This brief seeks the pressure that brings the lattice parameter c of Pd2Si (P6_3/mmc) to 5.4070 Å within 0.0200 Å, using r2SCAN in VASP. The available settings are limited to 0, 5, 10, 15 and 20 GPa.

The first run, at 0 GPa, gives 5.6544 Å.

The value so far is too high. Since pressure usually shortens the lattice parameters, the next setting is 10 GPa, which gives 5.4645 Å.

By a linear estimate the target lies at about 13.0 GPa. The nearest setting is 15 GPa, and it returns 5.4041 Å.

This is within the tolerance, so the search ends.